## On the biaxial strain in the (0001) plane required for a given volume per atom of SiC (R3m)

Calculations with MACE-MPA-0, performed in MACE, are used to determine the biaxial strain in the (0001) plane at which SiC (R3m) attains a volume per atom of 10.76 Å³, to within 0.01 Å³. The set of settings at which calculations were possible is limited to 0, +0.5, +1 and +1.5 %.

The first calculation, at 0 %, gives 10.57 Å³.
The value obtained so far is too low. Since stretching a crystal usually gives it more volume, the next run uses +0.5 %, which gives 10.66 Å³.
A linear estimate from the last two runs places the target near +1.06 %. The closest setting that can be used is +1 %, and there the value is 10.76 Å³.
This lies within the tolerance around the target of 10.76 Å³, and the search ends after three runs.